At which biaxial strain in the (0001) plane does the volume per atom of NiO (R-3m) come to 9.174 Å³, to within 0.020 Å³? This is answered here by PBE calculations using VASP. The available settings are restricted to -3, -2, -1 and 0 %.

The initial run is carried out at 0 % and gives 9.204 Å³. The current value being too high, the next setting is taken on the side indicated by the fact that stretching a crystal usually gives it more volume. At -2 %, 9.047 Å³ is found. Since the target falls between the values obtained at -2 % and 0 %, a run is made at -1 %, between them, giving 9.125 Å³. Between the neighbouring settings -1 % and 0 % no further setting is available, and the target of 9.174 Å³ falls between their results. Neither result is within the tolerance. The best approximation is 9.204 Å³, obtained at 0 %. By interpolation along a straight line, the target would be reached at about -0.4 %.